Exercise: at which pressure does the lattice parameter a of SiO2 (P3_221) reach 4.61 Å, within 0.02 Å? We answer this with calculations using PBEsol in the unnamed plane-wave code. The allowed settings are 0, 4, 8 and 12 GPa. We cannot run a calculation at any other setting.

At 0 GPa, the first calculation gives 4.95 Å.

We have a value that is too high. It is known that pressure usually shortens the lattice parameters. This points to 8 GPa as the next setting. That run gives 4.65 Å.

The last step went the right way, but not far enough. So the next run is at 12 GPa, further on. It gives 4.55 Å.

The answer is that no available setting works. The target 4.61 Å lies between the results of the neighbours 8 GPa and 12 GPa, and both are outside the tolerance. The closest is 8 GPa, giving 4.65 Å. A straight line through the two results reaches the target near 9.6 GPa.